Which of the 8 crystals that contain selenium has an effective hole mass of 0.28 mₑ, within 0.01 mₑ, is found by calculating candidates in turn with LDA in ABINIT 10.8.3. Previous calculations provide the band gap of all candidates. They are collected in the following table.

```json
[
  {"candidate": "MgBeSe2", "structure": "P3m1", "band gap (eV)": 2.62},
  {"candidate": "ZnAlInSe4", "structure": "I-4", "band gap (eV)": 1.41},
  {"candidate": "MgZnSe2", "structure": "R3m", "band gap (eV)": 1.57},
  {"candidate": "MgCdSe2", "structure": "P3m1", "band gap (eV)": 1.25},
  {"candidate": "MgZnSe2", "structure": "P3m1", "band gap (eV)": 1.57},
  {"candidate": "Mg3ZnSe4", "structure": "P3m1", "band gap (eV)": 1.86},
  {"candidate": "ZnIn2Se4", "structure": "I-4", "band gap (eV)": 0.85},
  {"candidate": "ZnAl2Se4", "structure": "I-4", "band gap (eV)": 2.21}
]
```

Within crystals that contain selenium, earlier results show that candidates with a larger band gap mostly have a larger effective hole mass. The next candidate is chosen accordingly.

ZnAl2Se4 is calculated first and gives 0.38 mₑ. To lower the result, MgZnSe2 (R3m) is taken next, with a smaller band gap of 1.57 eV. It gives 0.30 mₑ. From the last two results, a straight line places the target near a band gap of 1.41 eV. Nearest among those left: ZnAlInSe4 (1.41 eV). Result: 0.28 mₑ. The tolerance is met, and the search ends with this crystal.